HfNF (P-1): the biaxial strain in the (001) plane is sought at which the density equals 8.41 g/cm³ within 0.02 g/cm³. Runs use PBE in VASP. The available settings are limited to -1, 0, +1 and +2 %.

The search begins at +2 %, with a result of 8.29 g/cm³. The last result was too low. Given that stretching a crystal usually lowers its density, 0 % is chosen next. It yields 8.51 g/cm³. The last two runs, joined by a straight line, put the target near +0.9 %. The run at +1 %, the closest setting available, gives 8.40 g/cm³. The result lies within tolerance. Total: three runs.